Which of the nitrogen-doped crystals has the wanted substitution energy

This section describes a search among 14 nitrogen-doped crystals for a substitution energy of 4.114 eV, allowing 0.200 eV. Candidates are calculated one at a time with r2SCAN in the unnamed code.

For each candidate, the change in volume per atom is already known from earlier calculations, and we list it below.

```
candidate	crystal structure	defect	change in volume (%)
SnO2	P4_2/mnm	N-doped, cell of 48 atoms	0.516
CsOs2O6	Fd-3m	N-doped, cell of 36 atoms	-0.027
Cu2GeSe2S	Cmc2_1	N-doped, cell of 36 atoms	-2.972
Sr2RuO4	I4/mmm	N-doped, cell of 35 atoms	0.529
ZrSiC2	P3m1	N-doped, cell of 48 atoms	-0.356
Ba2ZrTiO6	Fm-3m	N-doped, cell of 40 atoms	0.557
La2BiO2	I4/mmm	N-doped, cell of 25 atoms	1.943
Sr2Cu3O5	Cmmm	N-doped, cell of 40 atoms	0.075
HfTa2Nb2C5	R3m	N-doped, cell of 30 atoms	-0.125
SnC	P3m1	N-doped, cell of 24 atoms	0.144
SrRuTeO6	P312	N-doped, cell of 27 atoms	0.579
NbO	Pm-3m	N-doped, cell of 24 atoms	0.091
SrCu2O3	Cmmm	N-doped, cell of 36 atoms	0.176
CdCu2SnS4	I-42m	N-doped, cell of 32 atoms	-2.697
```

For nitrogen-doped crystals, earlier results indicate that the substitution energy is mostly higher where the change in volume per atom is larger. The choice of candidates follows this trend.

For N-doped ZrSiC2, the first candidate, the calculation yields −0.848 eV. Too low. Following the rule of thumb, we move to a larger change in volume per atom and calculate N-doped La2BiO2 (1.943 %), which gives 4.277 eV. The result agrees with the target within the tolerance, so the search ends with this crystal.